### Finding a crystal with a chosen elastic constant C44 among crystals that contain oxygen

For a set of 11 crystals that contain oxygen, the task is to find one with an elastic constant C44 of 13.68 GPa, within 2.00 GPa. Candidates are calculated one by one with MACE-MPA-0 in MACE 0.3.16.

Earlier calculations provide the formation energy of each candidate, as listed below.

\begin{tabular}{lr}
\hline
candidate & formation energy (eV/atom) \\
\hline
LuTiSeO6 (P312) & -2.382 \\
Hf2AlCuO6 (R3) & -2.913 \\
Zn5CuO6 (P3m1) & -1.392 \\
TiO2 (rutile) & -3.180 \\
LaGd3O6 (P3m1) & -3.579 \\
MgHfIn2O6 (P-6m2) & -2.330 \\
CuSnO3 (R32) & -1.224 \\
Sr2NbRuO6 (P4/mmm) & -2.484 \\
ScInAg2O4 (P-3m1) & -1.799 \\
Ca2AlRuO6 (Fm-3m) & -2.419 \\
LaSc2AlO6 (R3) & -3.422 \\
\hline
\end{tabular}

The next candidate was chosen using a trend from earlier results for crystals that contain oxygen: a higher formation energy mostly goes with a lower elastic constant C44.

For the first candidate, Ca2AlRuO6, the result is 71.97 GPa. Because this is too high, we move to a higher formation energy and calculate CuSnO3, whose formation energy is -1.224 eV/atom. This gives 14.26 GPa. This crystal meets the target within the tolerance, which ended the search after two runs.